**Screening of crystals that contain scandium for a target minimum direct gap**

Among 9 crystals that contain scandium, a crystal with a minimum direct gap of 2.0 eV within 0.1 eV is sought. The minimum direct gap is calculated for one candidate at a time, with PBE in Quantum ESPRESSO.

Earlier calculations give the mean nearest-neighbour distance of every candidate, as listed in the following table.

```
candidate	mean nearest-neighbour distance (Å)
Sc3InN4 (Pm-3m)	2.2821
RbMgScN2 (P-4m2)	2.3429
Sc3Zn2GaO8 (Cm)	1.9993
ScNbGe2O6 (Amm2)	1.9267
LaScAl2O6 (R32)	1.9746
LaSc2BiO6 (P3m1)	2.2026
Sc4InN5 (C2/m)	2.2284
YScTa2O8 (C2)	1.9670
BaSc2SnO6 (R32)	2.0657
```

A trend is known from earlier results for crystals that contain scandium: a larger mean nearest-neighbour distance mostly goes with a smaller minimum direct gap. It is applied here to guide the choice. For ScNbGe2O6, the first candidate, a minimum direct gap of 3.0 eV is obtained. A larger mean nearest-neighbour distance is sought because the last value is too high. The candidate Sc3Zn2GaO8 (1.9993 Å) is taken and gives 2.7 eV. The last two results, joined by a straight line, point to a mean nearest-neighbour distance of about 2.1687 Å. The candidate LaSc2BiO6, with 2.2026 Å, lies closest and gives 2.0 eV. The target of 2.0 eV is met, so this is the crystal that was looked for.